# Screening point defects in crystals that contain silicon for a chosen maximum gap near the Fermi level

Among 10 point defects in crystals that contain silicon, I searched for one with a maximum gap near the Fermi level within 0.10 eV of 0.43 eV, calculating the candidates one at a time with PBEsol in VASP. Values of the distance to the site's neighbours from earlier calculations are available for all candidates. They are listed here.

| candidate | crystal structure | defect | mean distance to neighbours (Å) |
|---|---|---|---|
| Si3Ge3N8 | P3 | Sn-doped, cell of 28 atoms | 2.00 |
| Si3Ge4Sn | P-43m | Al-doped, cell of 32 atoms | 2.44 |
| BeSiN2 | I-42d | O-doped, cell of 32 atoms | 1.85 |
| MgZnSiO4 | I2_12_12_1 | In-doped, cell of 28 atoms | 2.18 |
| Si2Ge | Cm | Sn-doped, cell of 36 atoms | 2.55 |
| Si3GeO8 | P2/m | B-doped, cell of 48 atoms | 1.93 |
| MgZnSi2N4 | Pc | O-doped, cell of 32 atoms | 1.74 |
| HfPtSi | half-Heusler | 12.5% Co | 2.50 |
| HfSiO4 | I4_1/amd | Ge-doped, cell of 36 atoms | 2.11 |
| Si9Ge | I-4 | P-doped, cell of 30 atoms | 2.33 |

I relied on a trend seen in earlier results for point defects in crystals that contain silicon: where the distance to the site's neighbours is larger, the maximum gap near the Fermi level mostly falls.

A first run for B-doped Si3GeO8 gives 3.68 eV.

Since the result is too high, the next candidate has a larger distance to the site's neighbours. I chose Sn-doped Si2Ge (2.55 Å), which gives 0.42 eV.

This crystal is the one I was looking for.